Search among crystals that contain gallium for a target minimum direct gap

This section looks for a minimum direct gap of 0.64 eV among 10 crystals that contain gallium, with a tolerance of 0.10 eV. Calculations use RPBE in GPAW and are done one by one. The geometries used here come from a prior PBEsol relaxation.

The mean atomic mass of each candidate is already known. It is listed below.

```
candidate           mean atomic mass (u)
AlGaO3 (C2/m)                      28.94
Al2GaInAs3P (Pm)                   61.78
Ga2CuAgSe4 (I-4)                   78.34
GaInN2 (Cm)                        53.14
LuGaO3 (P6_3/mmc)                  58.54
Sr2NbGaO6 (Fm-3m)                  43.39
LuGaO3 (Imm2)                      58.54
GaAs (zinc blende)                 72.32
Sc2GaN3 (P-3m1)                    33.61
Ga3InP4 (P-4m2)                    55.99
```

Earlier results for crystals that contain gallium show that those with a higher mean atomic mass mostly have a smaller minimum direct gap. This guides the choice.

Sc2GaN3 is calculated first. The minimum direct gap is 2.08 eV. To bring the value down, a crystal with a higher mean atomic mass is chosen. This is Ga3InP4 (55.99 u), which gives 1.55 eV. The result exceeds the target. We move to Al2GaInAs3P, with a higher mean atomic mass of 61.78 u, and get 1.21 eV. From a straight line through the last two points, the target lies near a mean atomic mass of 71.49 u. We take GaAs, at 72.32 u, and get 0.65 eV. This meets the target of 0.64 eV. The search ends here.